The target for Si3GeO8 (P-4m2) is a volume per atom of 17.37 Å³, within 0.07 Å³. The setting to find is the pressure, and rigid-ion Morse calculations in LAMMPS 22 Jul 2025 are used for it. Only a fixed set of settings can be run here: 0, 3, 6 and 9 GPa.

We start at 9 GPa and get 16.84 Å³. The value so far is too low. Since pressure lowers the volume per atom, the next setting to try is 3 GPa. It gives 17.53 Å³. With 3 GPa and 9 GPa on opposite sides of the target, the next run is at 6 GPa, which gives 17.17 Å³. Between 3 GPa and 6 GPa there are no other settings, and the target of 17.37 Å³ lies between their results. Neither result is within the tolerance, so no setting fits. The best we have is 3 GPa, giving 17.53 Å³. A linear estimate places the target near 4.3 GPa.